Finding a target transverse speed of sound among crystals of space group Fm-3m that contain oxygen

Among 11 crystals of space group Fm-3m that contain oxygen, one with a transverse speed of sound of 3.97 km/s (tolerance 0.04 km/s) is wanted. Candidates are calculated singly with PBE in GPAW 26.7.0. The mean atomic mass is available for each candidate beforehand:

```
candidate,mean atomic mass (u)
Sr2TiSnO6,43.8
Sr2HfTiO6,49.8
CaTa2O6,55.3
CaNb2O6,35.8
CaV2O6,26.4
Sr2ZrTiO6,41.0
SrTi2SnO6,39.8
CaSb2O6,42.2
Cs2TaNbO6,63.6
Ba2TiTaO6,59.9
Ba2TiNbO6,51.1
```

In earlier results for crystals of space group Fm-3m that contain oxygen, the transverse speed of sound is mostly lower where the mean atomic mass is higher. The search relies on this within these crystals. The search begins with Sr2ZrTiO6, whose transverse speed of sound is 4.31 km/s. Too high. The next candidate, Sr2HfTiO6, has a higher mean atomic mass of 49.8 u and gives 3.98 km/s. It is the crystal that was looked for, found after two runs.